Among 11 crystals that contain cadmium, a crystal is sought whose effective electron mass lies within 0.01 mₑ of 0.44 mₑ. The effective electron mass is obtained candidate by candidate from LDA calculations in GPAW 26.7.0. All calculations start from structures that had previously been relaxed with PBEsol. The table below records the band gap of the candidates, taken from earlier calculations.

| candidate | band gap (eV) |
|---|---|
| Na6CdBr8 (Fm-3m) | 3.15 |
| Na6CdCl8 (Fm-3m) | 3.93 |
| ZnCd2Sn3O6 (Cm) | 0.97 |
| AlGaCdS4 (I-4) | 2.31 |
| Mg2Zn3CdO6 (R3) | 1.22 |
| AlCd2AgTe4 (I-42m) | 0.73 |
| MgZn4CdO6 (P3) | 0.86 |
| Na6CdI8 (Fm-3m) | 2.43 |
| Mg3Cd3SeS5 (P3m1) | 1.46 |
| Zn3CdF8 (C2/m) | 2.90 |
| KLiCdTe2 (I-4m2) | 1.19 |

Within crystals that contain cadmium, earlier results suggest that the effective electron mass is mostly larger where the band gap is larger. The candidates are chosen with this in mind. The first candidate is Mg3Cd3SeS5, whose effective electron mass comes out as 0.17 mₑ. As the value is too low, the search moved to a larger band gap, taking Na6CdCl8 (3.93 eV). The outcome was 0.44 mₑ. This crystal is therefore the one sought, and the search is concluded after two runs.